The minimum optical phonon frequency of BeSO4 (I-4) as a function of pressure

At which pressure does the minimum optical phonon frequency of BeSO4 (I-4) come to 180.9 cm⁻¹, within 3.0 cm⁻¹? We answer this with calculations using PBE in VASP. Only the settings 0, 2, 4, 6 and 8 GPa were available for the calculations.

The search begins at 0 GPa, with a result of 163.9 cm⁻¹. Our first run used the outermost setting there is, and the value it gave is too low. That leaves just one side to explore, so we move on to 2 GPa, which yields 182.0 cm⁻¹. That is close enough to the target of 180.9 cm⁻¹, and the search stops after two runs.